How I picked one of the crystals of space group I-4 for its shear modulus

Here the goal is a shear modulus of 32.89 GPa, to within 1.00 GPa, among 12 crystals of space group I-4. I did the calculations one by one with PET-MAD-S 1.6 in UPET. I collected the volume per atom of the candidates from earlier calculations in this table:

```
candidate,volume per atom (Å³)
Sr2WMoO8,14.617
Li8PH2N,12.072
Cd5Te4Se,33.882
BeAg2GeS4,19.812
Hg5Te4Se,34.347
LiCuHgPbTe4,32.544
Zn5Te4Se,27.273
LiAlGeO4,12.112
Cu2HgSiS4,19.320
Si4SnC5,11.364
NbZn2BAs4,20.704
TaZn2BAs4,20.659
```

Among crystals of space group I-4, a larger volume per atom has mostly gone with a lower shear modulus in earlier results. I relied on that when picking candidates.

For Zn5Te4Se, my first candidate, the shear modulus is 25.11 GPa.

To bring the value up, NbZn2BAs4 is chosen for its smaller volume per atom (20.704 Å³). Result: 26.45 GPa.

That is too low. The next candidate has a smaller volume per atom. It is Cu2HgSiS4, at 19.320 Å³, and it gives 25.48 GPa.

That result for Cu2HgSiS4 goes against the trend, so the volume per atom alone doesn't decide it. I continued from this point. To bring the value up, Sr2WMoO8 is chosen for its smaller volume per atom (14.617 Å³). Result: 33.25 GPa.

This is the one, and the search ends here.